**Finding the pressure at which H2C4SN (P2_1/c) reaches a given volume per atom**

Here it is shown how the pressure can be found at which the volume per atom of H2C4SN (P2_1/c) equals 10.70 Å³ to within 0.10 Å³. Each run is a calculation with rVV10 in the unnamed plane-wave code. The choice of settings is limited, since a run can be set up only at 0, 1.5, 3, 4.5 and 6 GPa.

The search is started at 0 GPa, where 11.49 Å³ is obtained.

The result obtained so far is too high. This can be corrected by using the fact that pressure lowers the volume per atom. On that basis 3 GPa is chosen, giving 10.14 Å³.

If a straight line is drawn through the last two results, the target is reached at about 1.8 GPa. The run is made at the nearest available setting, 1.5 GPa, and gives 10.66 Å³.

The result is close enough to the target, 10.70 Å³, and no further runs are needed. In total, three runs were made.